# Screening crystals that contain chlorine by formation energy

Goal: a formation energy of −2.914 eV/atom, within 0.050 eV/atom, among 11 crystals that contain chlorine. Candidates are calculated singly with PET-OMat-S+D3(BJ) in UPET. Earlier calculations give the mean nearest-neighbour distance of each candidate:

| candidate | structure | mean nearest-neighbour distance (Å) |
|---|---|---|
| H3CCl | P2_1/c | 1.2317 |
| Cs2GePbCl6 | Fm-3m | 2.9001 |
| BaCl2 | Pnma | 3.1206 |
| Sr2P2CCl2 | C2/m | 2.3658 |
| TaAlCl8 | P2 | 2.2147 |
| ZnCdCl4 | C2/m | 2.5126 |
| HgCl2 | Pnma | 2.3179 |
| InAuCl4 | R-3m | 2.3034 |
| Ta2Br5Cl3 | Cm | 2.4818 |
| NiH12C12N2Cl4 | P-1 | 1.2809 |
| Mg2PCl | R3m | 2.4532 |

Among crystals that contain chlorine, a larger mean nearest-neighbour distance mostly goes with a lower formation energy, as earlier results show. The search uses this to pick candidates.

The first candidate is Mg2PCl, with a formation energy of −0.912 eV/atom.

This is too high, so the next candidate has a larger mean nearest-neighbour distance: BaCl2, at 3.1206 Å. It gives −2.883 eV/atom.

The match is within the tolerance, so the search over crystals is complete.